We searched 11 crystals that contain scandium for one with a maximum zone-centre phonon frequency without LO shift of 663 cm⁻¹, within 10 cm⁻¹, computing the maximum zone-centre phonon frequency without LO shift of each candidate in turn with SevenNet-l3i5 in SevenNet. The mean atomic mass, already known for every candidate, is listed below.

| candidate | structure | mean atomic mass (u) |
|---|---|---|
| ScFe2 | cubic Laves | 52.2 |
| Sc2TaNbO8 | P2 | 41.0 |
| Sc2CdO4 | I-4 | 38.0 |
| ScAl3O6 | R3 | 22.2 |
| Y2Sc3AlN6 | P3m1 | 35.3 |
| LiScZr2O6 | I-42m | 33.0 |
| ScHfTiCuO6 | R3 | 43.1 |
| ScAl2InO6 | P-3m1 | 31.0 |
| LuScAl2O6 | I-42m | 37.0 |
| ScV2BrN2 | P-6m2 | 42.5 |
| ScAlGaBiO6 | R3 | 44.7 |

The choice is guided by earlier results for crystals that contain scandium, in which a higher mean atomic mass mostly came with a lower maximum zone-centre phonon frequency without LO shift.

A first calculation for Sc2TaNbO8 yields a maximum zone-centre phonon frequency without LO shift of 794 cm⁻¹. The value is above the target, and the next candidate therefore has a higher mean atomic mass. For ScAlGaBiO6, with 44.7 u, the result is 662 cm⁻¹. That is close enough to the target, 663 cm⁻¹, and the search ends with this crystal after two runs.